The biaxial strain in the (10-10) plane at which the volume per atom of ScTlS2 (P6_3/mmc) reaches 23.89 Å³, within 0.06 Å³, is sought by calculations with PBE in Quantum ESPRESSO. Runs are restricted to -1.2, 0, +1.2 and +2.4 %.

A value of 23.49 Å³ results from the initial run at 0 %. Because stretching a crystal usually gives it more volume, and the value so far is too low, the search was moved to +1.2 %. A value of 23.88 Å³ was found. The tolerance is met, and the search is concluded after two runs.